Searching crystals of space group Pm-3m for a chosen maximum zone-centre phonon frequency without LO shift

To find a maximum zone-centre phonon frequency without LO shift of 176 cm⁻¹, within 20 cm⁻¹, among 10 crystals of space group Pm-3m, we evaluate the candidates one at a time with PET-MAD-S 1.6 in UPET 0.3.1. Earlier calculations supply the mean nearest-neighbour distance for all candidates, and the table below lists them.

| candidate | mean nearest-neighbour distance (Å) |
|---|---|
| Ca3PF3 | 2.6389 |
| Y4PSe3 | 2.8691 |
| Ti4C3N | 2.1580 |
| Ca3PbO | 2.6219 |
| Ca3SiO | 2.5402 |
| La4SbAs3 | 3.1308 |
| Ta3WC4 | 2.2160 |
| ScZn3B | 2.2578 |
| Lu3TlC | 2.5689 |
| Na4Br3Cl | 2.9354 |

Earlier results for crystals of space group Pm-3m show that those with a larger mean nearest-neighbour distance mostly have a lower maximum zone-centre phonon frequency without LO shift, and this guides the choice of the next candidate. The search starts with Ti4C3N, whose maximum zone-centre phonon frequency without LO shift comes out at 592 cm⁻¹. Too high, so we pick a crystal with a larger mean nearest-neighbour distance. The choice is Na4Br3Cl, at 2.9354 Å, which gives 174 cm⁻¹. This crystal is the one the search looks for, so the search ends.